Which of the crystals that contain barium reaches the wanted formation energy

The question here is which of 12 crystals that contain barium has a formation energy of −2.781 eV/atom, within 0.100 eV/atom. The formation energy was calculated with PBEsol in VASP, for one candidate at a time.

Below, the candidates are listed together with their mean nearest-neighbour distance from earlier calculations.

```
candidate,structure,mean nearest-neighbour distance (Å)
BaZnCd2O4,P4/mmm,2.29
BaSrAsI,R3m,3.22
BaSrLi2Cl6,P4/mmm,2.57
BaSrHfTiO6,F-43m,2.15
Ba2LaSbO6,Fm-3m,2.24
Ba2LuSbO6,Fm-3m,2.21
BaNiAgP2,I-4m2,2.59
Ba2IN,R-3m,3.01
Ba3ZnCd2,P-3m1,3.53
BaCaScTaO6,F-43m,2.17
Ba4Ge2TeSe4S3,Pm,2.54
Ba2ZrHf3Sn2O12,Cm,2.15
```

The choice is guided by earlier results for crystals that contain barium: those with a larger mean nearest-neighbour distance mostly also have a higher formation energy.

We started with Ba2ZrHf3Sn2O12, which gives −3.025 eV/atom.

This is too low, so the next candidate should have a larger mean nearest-neighbour distance. We chose Ba2LaSbO6, with a mean nearest-neighbour distance of 2.24 Å, which gives −2.732 eV/atom.

The search is complete: this is the crystal being looked for.